The aim here is to find the biaxial strain in its plane at which ZrSeS (single layer) has a minimum direct gap of 1.25 eV, to within 0.01 eV, using WC in Quantum ESPRESSO 7.5. The choice is restricted to the settings -1.5, 0, +1.5 and +3 %, since runs are possible at these values only.

We start at 0 %, which gives 1.20 eV. Since the result is too low and the direction is not yet known, a second run at +1.5 % is needed. It yields 1.23 eV. From a linear estimate based on the last two runs, the target lies at about +2.5 %. Running at +3 %, the nearest available setting, yields 1.26 eV. That is within the tolerance, so the search stops here.